The runs below seek the biaxial strain in the (0001) plane at which La3Ag3Si2Ge (P-6) has a mean nearest-neighbour distance of 2.850 Å, within 0.002 Å. All of them were carried out with PET-OMAD-S in UPET 0.3.1. Calculations in this data set can be run only at -1, -0.5, 0, +0.5 and +1 %, and no intermediate settings are available.

The initial run is made at +0.5 % and gives 2.856 Å. The result up to here was too high. Given that stretching a crystal usually moves its atoms apart, the appropriate next setting was 0 %, and it gave 2.846 Å. Between the neighbouring settings 0 % and +0.5 % the result passes the target of 2.850 Å, but neither of them lands within the tolerance, and no setting satisfies the search. The nearest result belongs to 0 %, with 2.846 Å. Interpolating linearly between the two gives an estimate of about +0.20 %.